Task: find the thickness of a film with (11-20) faces at which the density of states near the Fermi level of NbMoN2 (P-6m2) reaches 0.396 states/eV per atom, within 0.005 states/eV per atom. Calculations with PW91 in SIESTA answer this. Geometries were taken from PBEsol relaxations done before these calculations. Runs are possible only at 4.4, 5.9, 7.3 and 8.8 Å.

Run one: 7.3 Å, giving 0.409 states/eV per atom.

Too high so far. With a single point the direction is unknown, so 8.8 Å is tried next, giving 0.397 states/eV per atom.

Close enough to 0.396 states/eV per atom. The search stops after two runs.